The strain along [0001] under uniaxial stress at which the uniaxial stress of ZnS (R3m) reaches -0.95 GPa, within 0.20 GPa, is determined from calculations with r2SCAN in VASP. Only the settings -1.5, -0.75, +0.75 and +1.5 % could be sampled in the runs.

The initial run is performed at -1.5 % and gives -1.99 GPa. Because more stretching needs more tensile stress, and the current value is too low, the search was moved to -0.75 %. There, -0.90 GPa was obtained. The value of -0.90 GPa at -0.75 % lies within the tolerance, so the search is concluded after two runs.